Searching among crystals of space group P3m1 that contain germanium for a given elastic constant C11

Among 13 crystals of space group P3m1 that contain germanium, which reaches an elastic constant C11 of 269 GPa to within 5 GPa? UPET calculations with PET-OMat-S, one candidate at a time, will tell. Earlier calculations give the following volumes per atom for the candidates.

\begin{tabular}{lr}
\hline
candidate & volume per atom (Å³) \\
\hline
Ge4SnPb & 29.18 \\
Co3Ni4Ge4 & 12.37 \\
Ge15Pb & 25.08 \\
GeSn & 30.19 \\
EuGeN2 & 16.29 \\
SiGe3Sn2 & 27.21 \\
Si5Ge5Pb2 & 25.06 \\
GeSnPb2 & 35.30 \\
MgZnGa2Ge2 & 19.65 \\
KNaGe7 & 22.56 \\
Si2GeSnC2 & 15.77 \\
MgAl2GeC & 15.67 \\
AlGeP & 21.85 \\
\hline
\end{tabular}

Among crystals of space group P3m1 that contain germanium, a larger volume per atom has mostly gone with a lower elastic constant C11 in earlier results, and the search uses this. First run: KNaGe7, giving 55 GPa. Below the target. Next is Co3Ni4Ge4, whose volume per atom is smaller at 12.37 Å³, with a result of 268 GPa. The crystal fits the target 269 GPa. The search is finished.